# Searching crystals that contain oxygen for a given band gap

To find a crystal with a band gap of 4.2 eV, within 0.1 eV, candidates from a set of 10 crystals that contain oxygen are calculated one by one. The calculations use HSE06 in VASP. Earlier calculations give the mean nearest-neighbour distance for every candidate, as shown in the following table.

| candidate | structure | mean nearest-neighbour distance (Å) |
|---|---|---|
| CaPb2O5 | C2/c | 2.09 |
| GaSiO3 | P-31m | 1.80 |
| Li3NbO4 | I-43m | 1.97 |
| ZrSiGeSnO8 | I-4m2 | 1.75 |
| Ba4SO3 | Cmce | 2.67 |
| Sr2CuAuO4 | C2/m | 2.09 |
| SiPbO3 | cubic perovskite | 2.00 |
| ZnSnO3 | R-3 | 2.04 |
| HfO2 | Pca2_1 | 2.05 |
| LaY2Al3O9 | Cm | 1.90 |

Among crystals that contain oxygen, earlier results suggest that the band gap mostly falls as the mean nearest-neighbour distance rises. The search uses this to choose the next candidate.

1. First, Sr2CuAuO4 is calculated. Its band gap is 2.6 eV.
2. Too low, so the next choice is GaSiO3, whose mean nearest-neighbour distance is smaller (1.80 Å). The result is 5.4 eV.
3. A linear estimate from the last two results places the target near a mean nearest-neighbour distance of 1.92 Å. The closest remaining candidate is LaY2Al3O9, at 1.90 Å. It gives 3.7 eV.

The search ends here without a match. Judging by the results so far and by the rule that guided the search, the wanted crystal should have a mean nearest-neighbour distance between 1.80 Å and 1.90 Å, but none of the untried candidates lies in that range. The closest result was that of LaY2Al3O9, at 3.7 eV.